This search uses MACE-MPA-0 in MACE to calculate the maximum zone-centre phonon frequency without LO shift of 12 crystals that contain carbon, one at a time, until one comes to 630 cm⁻¹ within 10 cm⁻¹.

The table below shows each candidate's mean nearest-neighbour distance, as found in earlier calculations.

\begin{tabular}{lrr}
\hline
candidate & structure & mean nearest-neighbour distance (Å) \\
\hline
Ta2NbC3 & I4/mmm & 2.230 \\
MoSiC2 & P6\_3mc & 1.925 \\
NbCrSiC & R3m & 2.194 \\
NbSi5C6 & P3m1 & 1.919 \\
Mo6C5 & C2/m & 2.043 \\
TaNb3CN3 & R3m & 2.199 \\
NbV2C3 & P-3m1 & 2.115 \\
NbWMoC3 & P3m1 & 2.166 \\
Nb4Al3C6 & P6\_3/mmc & 2.108 \\
Ta6AlSiC4 & P-6m2 & 2.280 \\
Ta4NbMoC2N4 & P3m1 & 2.215 \\
Hf3Nb3C4 & P3m1 & 2.212 \\
\hline
\end{tabular}

For crystals that contain carbon, earlier data suggest the mean nearest-neighbour distance and the maximum zone-centre phonon frequency without LO shift mostly move in opposite directions: a larger mean nearest-neighbour distance usually means a lower maximum zone-centre phonon frequency without LO shift. This steers the search.

The search opens with Ta2NbC3, and the result is 608 cm⁻¹. Since the value falls short, we turn to Hf3Nb3C4, with a smaller mean nearest-neighbour distance of 2.212 Å. The result is 586 cm⁻¹. The value for Hf3Nb3C4 drifted away from the target despite its mean nearest-neighbour distance. So mean nearest-neighbour distance is not all that matters, and the search carries on. Since the value falls short, we turn to NbWMoC3, with a smaller mean nearest-neighbour distance of 2.166 Å. The result is 564 cm⁻¹. Contrary to the rule of thumb, NbWMoC3 moved the result away from the target. Other factors besides mean nearest-neighbour distance are at work, so the search continues. Since the value falls short, we turn to Nb4Al3C6, with a smaller mean nearest-neighbour distance of 2.108 Å. The result is 824 cm⁻¹. Joining the last two results with a straight line suggests a mean nearest-neighbour distance near 2.151 Å. Among those left, NbV2C3 is nearest with 2.115 Å. It comes out at 623 cm⁻¹. That matches 630 cm⁻¹ closely enough, so this crystal is the one.